# Finding the right share of B replaced by Al for a target volume per atom of BP (zinc blende)

The question here: at what share of B replaced by Al does the volume per atom of BP (zinc blende) reach 13.60 Å³, within 0.40 Å³? We answer it with revPBE+D3 calculations in GPAW 26.7.0. Calculations can be done at 0, 25, 50, 75 and 100 % and at no other settings.

At 100 %, the first result is 20.53 Å³. We started at the edge of the range and landed too high. From here the search can only go one way, so we try 50 %. This gives 15.85 Å³. The last two runs, joined by a straight line, point to roughly 26 %. We take 25 %, the nearest option, which gives 13.84 Å³. This lands close enough to 13.60 Å³, and we stop.